The maximum zone-centre phonon frequency without LO shift of Ba2ZrSnO6 (P4/mmm) as a function of biaxial strain in the (001) plane

At which biaxial strain in the (001) plane does the maximum zone-centre phonon frequency without LO shift of Ba2ZrSnO6 (P4/mmm) come to 828.0 cm⁻¹, within 6.0 cm⁻¹? We answer this with rigid-ion Morse calculations in LAMMPS. Calculations are available only at -0.5, 0, +0.5 and +1 %.

The calculation at 0 %, the starting point, gives 846.5 cm⁻¹.

Since the result exceeds the target and the direction of change is not yet known, a second run follows at −0.5 %, yielding 875.7 cm⁻¹.

Drawing a straight line through the last two results gives about +0.32 % for the target. At +0.5 %, the nearest setting available, the result is 817.7 cm⁻¹.

Neither 0 % nor +0.5 % reaches 828.0 cm⁻¹ within the tolerance, although the two neighbouring settings bracket it. A linear fit through both results gives about +0.32 %. The best available setting is +0.5 %, with 817.7 cm⁻¹.